Finding a crystal with a chosen volume per atom among crystals that contain arsenic

Among 11 crystals that contain arsenic, we seek one whose volume per atom equals 27.3 Å³ within 0.5 Å³, evaluating the candidates one after another with r2SCAN in VASP.

The candidates and their known mean atomic mass are listed below.

```
candidate,structure,mean atomic mass (u)
AlGa6As4N3,R3m,56
AlIn2BSb2As2,Amm2,83
Cd2SiGeAs2P2,P1,67
Ga4As3P,P3m1,67
Rb3Ag3As2,R-3m,91
B5As4N,R3m,37
AgPbAsS3,P2_1/c,81
CoAs2,P2_1/c,70
Al3GaIn2Sb2As4,C2,77
Zn2SnPbAs4,Ama2,95
Ga2In2SbAs3,R3m,89
```

Since earlier results for crystals that contain arsenic show a higher mean atomic mass mostly accompanying a larger volume per atom, the search among them relied on this tendency. The first calculation, for AgPbAsS3, yields 23.6 Å³. This is too low, so a crystal with a higher mean atomic mass comes next: Rb3Ag3As2, whose mean atomic mass is 91 u. It gives 30.1 Å³. From the last two results, a linear estimate suggests a mean atomic mass of about 87 u. Among the remaining crystals, Ga2In2SbAs3 (89 u) lies nearest and gives 27.2 Å³. This is the crystal that was sought, and the search ends here.